# Finding the pressure that gives Si5Ge3Sn2C4 (R3m) a desired density

This section seeks the pressure at which Si5Ge3Sn2C4 (R3m) attains a density of 4.618 g/cm³, to within 0.006 g/cm³, using r2SCAN+rVV10 as implemented in VASP. Calculations are available only at 0, 0.5, 1 and 1.5 GPa, so the answer can be given only in terms of these settings.

A first calculation at 0.5 GPa gives a value of 4.663 g/cm³. The value obtained so far is too high, and since pressure raises the density, the next run was placed at 0 GPa, which gave 4.620 g/cm³. No further calculation is required, as this result already lies within the tolerance.